## Matching a desired density across crystals that contain bromine

Among 11 crystals that contain bromine, we searched for one with a density of 3.958 g/cm³, within 0.100 g/cm³, calculating one candidate at a time with GPAW 26.7.0 at the PBEsol level. Each candidate's mean atomic mass, known in advance, is listed below.

```
candidate           structure  mean atomic mass (u)
RbGeBr3      cubic perovskite                  79.6
Tl3I2Br                P4/mmm                 157.8
RbSn2AsBr2              P-6m2                  92.9
Cs2CuSbBr6             P4/mmm                  93.1
Sc2BiBrO4              P4/mmm                  55.3
Li2CuBr3                P-3m1                  52.9
Tl4BrCl3                Pm-3m                 125.5
KInBr2                  P-3m1                  78.4
KPbBr3       cubic perovskite                  97.2
Na2OsBr3Cl3              Fmm2                  64.7
LiBr              zinc blende                  43.4
```

Among crystals that contain bromine, a higher mean atomic mass has mostly gone with a higher density in earlier results, and the choice of candidates is guided by this. A first calculation for RbSn2AsBr2 gives 4.972 g/cm³. As the result is too high, Na2OsBr3Cl3 was taken next because of its lower mean atomic mass, 64.7 u, and it gives 3.930 g/cm³. This matches the target of 3.958 g/cm³ within the tolerance, so this crystal is the one in question.